**Search over pressure for a chosen volume per atom of Cr2As (P4/nmm)**

The target is a volume per atom of 12.12 Å³ for Cr2As (P4/nmm), with a tolerance of 0.04 Å³. The setting varied is the pressure. Each run uses PBEsol in the unnamed code. Calculations are available only at -2, -1, 0, 0.3, 1.5, 3, 5, 7.5 and 10 GPa.

At −1 GPa, the first run gives 12.77 Å³.

A result that is too high calls for a change of setting. The change is chosen because pressure lowers the volume per atom. 3 GPa is taken next. It yields 12.50 Å³.

A linear estimate from the last two runs puts the target near 8.63 GPa. The closest setting that can be used is 7.5 GPa. The run there gives 12.24 Å³.

The straight line through the last two points gives 9.58 GPa. The nearest possible setting is 10 GPa. There the value is 12.11 Å³.

The tolerance is met. The search took four runs in total.